This entry tracks a search over biaxial strain in the (001) plane for YSc2InN4 (P2/m). The target is a mean nearest-neighbour distance of 2.3189 Å within 0.0010 Å, and each run uses LAK in VASP. Runs can be done at 0, +0.75, +1.5 and +2.25 % only.

Starting point 0 % yields 2.3103 Å. Result too low at this point. It is known that stretching a crystal usually moves its atoms apart. Following that, +0.75 % was tried and gave 2.3192 Å. That is within tolerance, so the search stops here. For the record, interpolating between the runs puts exactly 2.3189 Å near +0.725 %.